I ask which of 14 crystals of four elements has a minimum direct gap of 2.67 eV, within 0.09 eV, and calculate the minimum direct gap for one candidate at a time with PBE in VASP.

Earlier calculations give the following values of formation energy for the candidates.

<table>
<tr><th>candidate</th><th>structure</th><th>formation energy (eV/atom)</th></tr>
<tr><td>Si4GePbN8</td><td>Pm</td><td>-0.44</td></tr>
<tr><td>Zn2Cd3HgTe6</td><td>Cm</td><td>-0.39</td></tr>
<tr><td>K2Ca2AsP</td><td>P4mm</td><td>-0.83</td></tr>
<tr><td>Ca2ZrHfO6</td><td>R3m</td><td>-3.25</td></tr>
<tr><td>ZrTiGeO6</td><td>P3m1</td><td>-2.35</td></tr>
<tr><td>Ba2SrTi3O9</td><td>P4mm</td><td>-3.12</td></tr>
<tr><td>Zr2NiPtSn2</td><td>R3m</td><td>-0.85</td></tr>
<tr><td>NaNbAl2O6</td><td>P4mm</td><td>-2.35</td></tr>
<tr><td>La2AlTlO6</td><td>P4/mmm</td><td>-2.35</td></tr>
<tr><td>Li2Al3CuO6</td><td>C2/m</td><td>-2.40</td></tr>
<tr><td>CeGa2PbO6</td><td>R32</td><td>-2.02</td></tr>
<tr><td>Al3GaIn4N8</td><td>Cm</td><td>-0.45</td></tr>
<tr><td>In2SiGeO7</td><td>Pm</td><td>-1.85</td></tr>
<tr><td>SrSc4PbO8</td><td>Amm2</td><td>-3.04</td></tr>
</table>

In earlier results for crystals of four elements, crystals with a higher formation energy mostly had a smaller minimum direct gap. I rely on this when picking the next candidate.

A first calculation, for SrSc4PbO8, gives a minimum direct gap of 2.82 eV. That is too high, so I turn to a crystal with a higher formation energy: Li2Al3CuO6, whose formation energy is -2.40 eV/atom. It gives 2.68 eV. This is the crystal I was looking for.